At which biaxial strain in the (001) plane does the in-plane stress of Si3Sn2 (Cm) reach -1.9 GPa, within 0.2 GPa? Calculations with GFN1-xTB in tblite 0.8.0 answer this. The runs are limited to -2, -1, +1 and +2 %.

At +2 %, the first run yields 2.1 GPa.

So far the result is too high. Since more stretching needs more tensile stress, the next run uses +1 %. The result is 1.0 GPa.

Drawing a straight line through the last two results gives about -1.6 %. The nearest setting we can use is -2 %. There the value is -2.0 GPa.

This is close enough to the target of -1.9 GPa. The search is complete.